The task here is to pick out, from 10 films that contain iron, one with a net spin moment per atom of 1.3 μB to within 0.1 μB. The net spin moment per atom is calculated one crystal after another, using PBEsol in the unnamed plane-wave code. The table lists the density of states near the Fermi level of each candidate, known from previous calculations.

| candidate | crystal structure | film | DOS within 0.2 eV of the Fermi level (states/eV per atom) |
|---|---|---|---|
| CrFe2(10-10) | P-3m1 | 10.3 Å | 1.06 |
| Fe3Pt(111) | Cu3Au type | 4.2 Å | 1.26 |
| Fe4Ni(100) | C2/m | 11.5 Å | 1.13 |
| V2AlFe3(101) | P4/mmm | 10.8 Å | 0.74 |
| V4Al2Fe5Co(101) | – | 11 Å, Co at the surface | 0.83 |
| Mn2Fe3Ni5(101) | – | 10 Å, Mn at the surface | 0.83 |
| FeCo2Ni4(11-20) | R-3m | 4.9 Å | 1.29 |
| Fe3Co5Mo2(110) | – | 10 Å, Mo at the surface | 1.15 |
| Fe4CoPt5(110) | P4/mmm | 7.6 Å | 1.08 |
| Fe2CoNiB2(110) | Fmm2 | 3.6 Å | 0.85 |

Guide for the choice: in earlier results for films that contain iron, those with a higher density of states near the Fermi level mostly also have a larger net spin moment per atom.

First candidate: Fe4Ni(100). Its net spin moment per atom comes out at 2.2 μB. That's too high, so next is a crystal with a lower density of states near the Fermi level: Fe2CoNiB2(110), at 0.85 states/eV per atom. It gives 1.0 μB. The result is below the target, so the next candidate should have a higher density of states near the Fermi level. CrFe2(10-10) has 1.06 states/eV per atom and comes out at 1.3 μB. This result fits, so this crystal is the answer and the search ends.